I tried to identify which of 12 crystals that contain tin has an effective hole mass matching 0.719 mₑ within 0.020 mₑ. For this I ran PBE+D3(BJ) calculations in GPAW, one candidate at a time.

The following table shows the band gap of the candidates, as known from earlier calculations.

| candidate | band gap (eV) |
|---|---|
| Hf2Sn3Se5S5 (P3m1) | 0.457 |
| Hf2PtSnS8 (P2/m) | 0.685 |
| Pt2SnS6 (P-31m) | 0.847 |
| Sr2SnPbF8 (P4mm) | 3.416 |
| Mg2SnPbO4 (I4mm) | 1.376 |
| ZrSn3S8 (P-3m1) | 0.516 |
| SnSeS (P1) | 0.735 |
| Zr2Hf2SnS10 (P-3m1) | 0.764 |
| ZrSn2Se5S (P3m1) | 0.411 |
| Sn4TeSe4S3 (P3m1) | 0.486 |
| CdSnS2 (R3m) | 0.588 |
| Sn3Se4S2 (P-1) | 0.576 |

My choice was guided by a trend in earlier results for crystals that contain tin: those with a larger band gap mostly also have a larger effective hole mass.

I began the search with CdSnS2 and obtained 0.428 mₑ. Because the result was too low, I looked for a larger band gap and chose Mg2SnPbO4 at 1.376 eV. I got 0.832 mₑ. I drew a straight line through my last two results, which reaches the target at a band gap of roughly 1.156 eV. I therefore chose Pt2SnS6, whose band gap is 0.847 eV, and got 0.720 mₑ. So this is the crystal I was searching for, and I stopped at this point.